Which shear strain between [11-20] and [0001] gives ScFeBi2O6 (R3) a band gap of 1.859 eV, within 0.005 eV? We answer this with r2SCAN+rVV10 calculations in the unnamed plane-wave code. PBEsol supplies the relaxed structures on which these calculations rest. The answer has to come from a fixed set of settings, because runs are possible only at 0, +2.25, +4.5 and +6.75 %.

We begin at 0 %, which gives 1.948 eV. Our first choice is the setting at one end of the range, and the result is too high. Only one side is left to search. We continue with +2.25 %, which gives 1.919 eV. The last two runs, joined by a straight line, put the target at about +6.9 %. We take +6.75 % as the nearest setting and find 1.856 eV. With this value inside the tolerance, the search is complete after three runs.

The following table gathers each of these runs in the sequence we performed them.

| strain (%) | band gap (eV) |
|---|---|
| 0 | 1.948 |
| 2.25 | 1.919 |
| 6.75 | 1.856 |